This search aims to identify, among 12 crystals that contain mercury, one whose effective electron mass equals 0.047 mₑ within 0.009 mₑ. The effective electron mass of each candidate is computed individually with r2SCAN in VASP. The following table gives, for each candidate, the band gap taken from earlier calculations.

```
candidate       structure  band gap (eV)
CdHgS2             Pmc2_1          0.680
CdHgPbTe2Se            Cm          0.891
HgN2                 C2/m          0.984
MgCd4HgSeS5            Cm          1.427
Na2HgSe2           I4/mmm          1.418
Cd2HgSeS2              Cm          0.705
ZnCd8Hg3Se10S2         P1          0.659
ZnCdHgSe3            P3m1          0.366
CdHg5Te6               P1          0.829
Mg2Hg3Te4Se          Imm2          0.503
Zn2CdHg2S5           Imm2          0.994
Cd4HgTe4Se             P1          0.735
```

Among crystals that contain mercury, earlier results indicate that a larger band gap mostly goes with a larger effective electron mass. The search uses this as a guide.

1. The search starts with Na2HgSe2, for which the calculation gives 0.296 mₑ.
2. The result lies above the target. Moving to a smaller band gap, the next candidate is ZnCd8Hg3Se10S2 (0.659 eV), which gives 0.069 mₑ.
3. From the last two results, a straight line gives a band gap of about 0.585 eV as the estimate for the target. The candidate closest to it among those remaining is Mg2Hg3Te4Se (0.503 eV), for which the calculation gives 0.065 mₑ.
4. To bring the result down, a candidate with a smaller band gap is needed. The next calculation is for ZnCdHgSe3, with a band gap of 0.366 eV, and gives 0.047 mₑ.

This satisfies the tolerance, so the crystal is the one sought. The search required four runs in total.